### Searching crystals of space group I-4m2 for a chosen volume per atom

Here the question is which of 10 crystals of space group I-4m2 reaches a volume per atom of 22.872 Å³, within 0.500 Å³. We answer it by calculating one candidate after another with WC in SIESTA 5.4.2.

The following table gives the known mean atomic mass of all candidates.

```
candidate  mean atomic mass (u)
MgZn2O3                    33.8
CaMgHN                     19.8
HfTiGe2O8                  41.6
HfSi2SnO8                  40.1
Si2Ge3Sn                   65.5
MgZn2S3                    41.9
PtSi                      111.6
AlGa2Sb3                   88.6
MgZn2Se3                   65.3
GeSb2S4                    63.5
```

The search draws on a trend among crystals of space group I-4m2: in earlier results, those with a higher mean atomic mass mostly show a larger volume per atom.

1. The search starts with MgZn2Se3, whose volume per atom comes out at 24.160 Å³.
2. To bring the result down, the next candidate is GeSb2S4, whose mean atomic mass of 63.5 u is lower. It gives 22.959 Å³.

This crystal is the one the search looks for, so the search ends.